Our task concerns Al2BiP (P3m1). We look for the biaxial strain in the (11-20) plane at which its density is 4.639 g/cm³, within 0.005 g/cm³. The calculations use SevenNet-0 and run in SevenNet. Keep in mind that only a few settings are available. They are 0, +0.8, +1.6 and +2.4 %.

At 0 %, the first calculation yields 4.676 g/cm³. The current value is too high. Here the physics helps, since stretching a crystal usually lowers its density. The next setting is therefore +0.8 %. It gives 4.640 g/cm³. This value lies within the tolerance. The search ends after two runs.